Calculations with PET-OMat-S+D3(BJ) in UPET were run for ZnCdP2S6 (C2) to find the biaxial strain in the (001) plane giving an in-plane stress of -1.63 GPa, within 0.30 GPa. The available settings were -2, -1, +1 and +2 %, and no runs were made at other values.

Starting at +1 %, the calculation returned 1.28 GPa. The result was too high, and it is known that more stretching needs more tensile stress. The search therefore moved to -2 %, which gave -2.93 GPa. A linear estimate from the last two runs put the target at about -1.1 %, so we ran at -1 %, the closest setting available. It gave -1.42 GPa. This was close enough to the target, and we stopped the search at that point.